Which of the crystals that contain scandium has the wanted band gap

Problem: find a crystal among 11 crystals that contain scandium with a band gap of 1.9 eV, within 0.1 eV. Method: calculate the band gap with PBE in Quantum ESPRESSO, candidate by candidate. From earlier calculations we know the mean nearest-neighbour distance of each candidate. These values are collected below.

| candidate | structure | mean nearest-neighbour distance (Å) |
|---|---|---|
| KScO2 | R-3m | 2.3054 |
| ScAlN2 | P-4m2 | 1.9811 |
| ScGaN2 | Pmmn | 2.1522 |
| K3ScV2O8 | P-3m1 | 1.9634 |
| Y2Sc3N5 | R-3m | 2.3281 |
| ScAl3B2N6 | P3m1 | 1.7521 |
| ScTaPd2Pb2 | R3m | 2.7311 |
| KScNb2O6 | P4/mmm | 2.1475 |
| La2YScO6 | P-3m1 | 2.3064 |
| Y6ScGaN8 | C2/m | 2.3589 |
| ScAlSb2 | P3m1 | 2.7393 |

Among crystals that contain scandium, a larger mean nearest-neighbour distance mostly goes with a smaller band gap, according to earlier results. We use this to choose the next candidate. The search starts with K3ScV2O8, which gives 3.1 eV. Too high. A larger mean nearest-neighbour distance should help, so the next candidate is KScO2, with a mean nearest-neighbour distance of 2.3054 Å. It gives 3.7 eV. The rule of thumb fails for KScO2, whose result moved away from the target. So the mean nearest-neighbour distance is not the whole story. We continue the search. Since the value is too high, we choose ScAlSb2, whose mean nearest-neighbour distance is larger, at 2.7393 Å. Its result is 1.0 eV. To bring the value up, we pick a crystal whose mean nearest-neighbour distance is smaller: Y6ScGaN8, at 2.3589 Å. The result is 0.4 eV. With Y6ScGaN8, the value moved away from the target instead of towards it. This shows that the mean nearest-neighbour distance does not settle the matter alone, and the search continues. Since the value is too low, we choose La2YScO6, whose mean nearest-neighbour distance is smaller, at 2.3064 Å. Its result is 1.9 eV. This crystal meets the target of 1.9 eV within the tolerance, so it is the one we wanted.